Which of these 14 films with (10-10) faces reaches a surface energy of 0.325 J/m² (within 0.060 J/m²)? We check one candidate after another with PET-OMat-S+D3(BJ) calculations in UPET.

From previous calculations, we already know the mean nearest-neighbour distance of every candidate. They are listed below.

| candidate | crystal structure | film | mean nearest-neighbour distance (Å) |
|---|---|---|---|
| Ga3As2P(10-10) | P6_3mc | 3.4 Å | 2.37 |
| Mg2Zn3SnSe3S3(10-10) | P31m | 12.1 Å | 2.42 |
| MgCd2Se3(10-10) | P6_3mc | 3.8 Å | 2.56 |
| AlGa2In3N6(10-10) | P31m | 10.1 Å | 1.96 |
| CdTe(10-10) | wurtzite | 11.9 Å | 2.79 |
| BaNaBi(10-10) | P-62m | 7.4 Å | 3.31 |
| Cd6Te5Se(10-10) | P31m | 13.9 Å | 2.74 |
| Sc2InN3(10-10) | P-3m1 | 8.4 Å | 2.10 |
| Mg3Se2S(10-10) | P-3m1 | 9.8 Å | 2.50 |
| ZnO(10-10) | wurtzite | 8.4 Å | 1.92 |
| NbGaC2(10-10) | P6_3mc | 8.9 Å | 1.96 |
| ZnS(10-10) | wurtzite | 10.0 Å | 2.28 |
| InN(10-10) | wurtzite | 6.2 Å | 2.09 |
| Al6SbAs5(10-10) | P31m | 18.3 Å | 2.46 |

Earlier results for films with (10-10) faces show that those with a larger mean nearest-neighbour distance mostly have a lower surface energy. We use that to pick the next candidate.

Our first calculation is for Mg2Zn3SnSe3S3(10-10). The result is 0.434 J/m². Too high, so the next candidate should have a larger mean nearest-neighbour distance. We take Al6SbAs5(10-10) (2.46 Å) and get 0.856 J/m². Al6SbAs5(10-10) does not follow the rule of thumb: its result moved away from the target. So the mean nearest-neighbour distance is not everything, and we continue. To bring the value down, we choose a crystal with a larger mean nearest-neighbour distance, namely Cd6Te5Se(10-10) (2.74 Å). The result is 0.331 J/m². So this crystal matches within the tolerance, and the search stops here.